I looked for the strain along [001] under uniaxial stress that gives Hf2Ti3N5 (C2/m) a volume per atom of 10.498 Å³, allowing 0.008 Å³ either way. The calculations use r2SCAN in VASP. The available runs cover 0, +0.75, +1.5 and +2.25 % and nothing in between.

Starting at +2.25 %, I obtain 10.552 Å³. At this point the value was too high, and it is known that stretching a crystal usually gives it more volume. Following that, I tried +1.5 %, which gave 10.513 Å³. The last step went the right way but not far enough, so I go further, to +0.75 %. It gives 10.475 Å³. The search ends without a match. The target, 10.498 Å³, falls between the results for the neighbouring settings +0.75 % and +1.5 %, and neither of them is close enough. I list +1.5 % as the nearest, with 10.513 Å³. Interpolating linearly between the two, I would expect the target at about +1.20 %.